Question: at what thickness of a film with (10-11) faces is the mean nearest-neighbour distance of Ru (hcp) equal to 2.598 Å, within 0.005 Å? Method: PET-OMat-S calculations with UPET. Only the settings 4.1, 6.1, 8.2 and 10.2 Å are available for runs.

The first run, at 8.2 Å, gives 2.583 Å.

The result lies below the target. A second run at 10.2 Å shows which way to go: it gives 2.600 Å. This meets the target within the tolerance, and the search ends.